We searched 8 crystals that contain zinc for a crystal whose band gap equals 2.1 eV to within 0.1 eV, calculating one candidate at a time with r2SCAN+D4 in the unnamed plane-wave code. The following table gives the mean atomic mass of each candidate, which was available beforehand.

\begin{tabular}{lrr}
\hline
candidate & structure & mean atomic mass (u) \\
\hline
ZnF2 & Pbcn & 34 \\
Zn3CdS4 & P3m1 & 55 \\
ZnSe & P4/nmm & 72 \\
ZnCdSe2 & P-4m2 & 84 \\
ZnS & R3m & 49 \\
Zn2GaNO2 & Cmc2\_1 & 41 \\
Zn4SeS3 & P-43m & 55 \\
ZnCd3Se4 & I-42m & 90 \\
\hline
\end{tabular}

Candidates were selected using the trend found earlier for crystals that contain zinc: a higher mean atomic mass mostly came with a smaller band gap.

The initial candidate, ZnF2, gave a band gap of 4.4 eV.

The value was above the target. A crystal with a higher mean atomic mass, ZnSe at 72 u, was calculated next and yielded 2.1 eV.

This value agreed with the target of 2.1 eV within the tolerance, and the crystal was taken as the one sought.